## Matching a target Debye temperature within crystals of three elements

We search among 10 crystals of three elements for a crystal with a Debye temperature of 402.05 K, within 10.00 K. We calculate the Debye temperature for one candidate at a time with MACE-MPA-0 in MACE 0.3.16. The following table collects the mean nearest-neighbour distance of each candidate as obtained in earlier calculations.

```
candidate  structure  mean nearest-neighbour distance (Å)
BaIrGe        P4/nmm                                 2.80
HfWN2          P-3m1                                 2.23
Hg2TeSe         P3m1                                 2.76
Nb2Cd3Sb4      P-43m                                 2.77
GaRh5P        P4/mmm                                 2.48
Pb2SeS          Pmmn                                 3.03
FePdPt2       P4/mmm                                 2.76
GaAlSb2       Pmn2_1                                 2.68
AlGaAu          P4mm                                 2.58
NbAl5Ir2      I4/mmm                                 2.58
```

The choice of candidates follows a trend seen in earlier results for crystals of three elements. In these, a larger mean nearest-neighbour distance usually comes with a lower Debye temperature. Our first calculation, for Hg2TeSe, gives 137.23 K. To bring the value up, we move to HfWN2, which has a smaller mean nearest-neighbour distance (2.23 Å). Its result is 407.12 K. This makes it the crystal sought, and the search stops here.